Screening sheets that contain gallium for a target band gap

The 8 sheets that contain gallium are searched for a band gap of 1.43 eV, within 0.02 eV, by calculating one candidate at a time with PBEsol+D3(BJ) in GPAW. Values of mean nearest-neighbour distance for the candidates, taken from earlier calculations:

```
candidate                        form  mean nearest-neighbour distance (Å)
Ga2SeS                       2 layers                                2.394
GaS                          2 layers                                2.337
Ga2NCl                   single layer                                2.007
Ga2TeSe       turned 180°, Se over Te                                2.488
AlGaTeSe                 single layer                                2.503
AlGa5Te3Se3              single layer                                2.495
GaSe          turned 180°, Se over Se                                2.441
Al4Ga2Te3Se3             single layer                                2.510
```

In earlier results for sheets that contain gallium, the band gap is mostly smaller where the mean nearest-neighbour distance is larger. Candidates are chosen accordingly.

First candidate: GaS, giving 2.02 eV. The result is too high, so Al4Ga2Te3Se3 follows, with a larger mean nearest-neighbour distance of 2.510 Å. It yields 1.44 eV. The value falls inside the tolerance, so the search stops with this crystal.